The aim was a work function of 4.668 eV for PdWSi (Pnma), with a tolerance of 0.008 eV, reached by varying the thickness of a film with (001) faces. All runs were done in CP2K at the PBE level. Runs were available for 3.7, 7.5, 11.2 and 14.9 Å, and only for these.

The search began at 3.7 Å, which gave 4.404 eV. Next came 11.2 Å, which gave 4.650 eV. It was chosen because the first run, made at an extreme setting, had given a value that was too low, leaving settings on one side only. The direction was right but the target was not yet reached, so a run at 14.9 Å followed, giving 4.671 eV. The result lay within the tolerance of the target, so no further runs were made.

Every run mentioned above appears in the table that follows, ordered as it was carried out.

<table>
<tr><th>thickness (Å)</th><th>work function (eV)</th></tr>
<tr><td>3.7</td><td>4.404</td></tr>
<tr><td>11.2</td><td>4.650</td></tr>
<tr><td>14.9</td><td>4.671</td></tr>
</table>